### Si (I4/mmm): setting the bulk modulus through the choice of share of Si replaced by Sn

Which share of Si replaced by Sn brings the bulk modulus of Si (I4/mmm) to 39 GPa, within 2 GPa? Calculations with PBEsol in CP2K can answer this. Please keep in mind that only 0, 25, 50, 75 and 100 % can be computed. Intermediate settings are not accessible.

At 100 %, the calculation gives 33 GPa. With the first run at the end of the available range giving a value that is too low, all remaining settings lie on one side of it. Of these, 50 % is tried next and gives 51 GPa. A straight line through the last two runs reaches the target at about 83 %. The nearest available setting is 75 %, which gave 40 GPa. This agrees with 39 GPa within the tolerance, so no further runs are needed.